Using PBEsol in Quantum ESPRESSO 7.5, we work through 12 crystals that contain boron, one at a time, in search of a Young's modulus of 242.23 GPa within 20.00 GPa.

Previous calculations already determine the formation energy for every candidate, which the table summarises.

| candidate | structure | formation energy (eV/atom) |
|---|---|---|
| B4AsP3 | I-42m | -0.33 |
| B2SbAs | R3m | 0.24 |
| BN | zinc blende | -1.39 |
| CsKB6H6 | F-43m | -0.29 |
| YPt3B | R-3m | -0.75 |
| Y2MgB6 | R-3m | -0.43 |
| B3PN2 | Imm2 | -0.63 |
| Ti2AlB6 | R-3m | -0.75 |
| AlGaB2P4 | P-42m | -0.23 |
| SrB6 | Pm-3m | -0.45 |
| TiV2B6 | R-3m | -0.90 |
| B2SbAs | P-4m2 | 0.23 |

The choice follows a trend from earlier results for crystals that contain boron: where the formation energy is higher, the Young's modulus is mostly lower. The first candidate is B3PN2, and its Young's modulus comes out as 575.82 GPa. Since the result is too high, the next candidate has a higher formation energy. We choose B2SbAs (P-4m2) (0.23 eV/atom) and obtain 239.89 GPa. This crystal is the one the search looks for, so it ends here.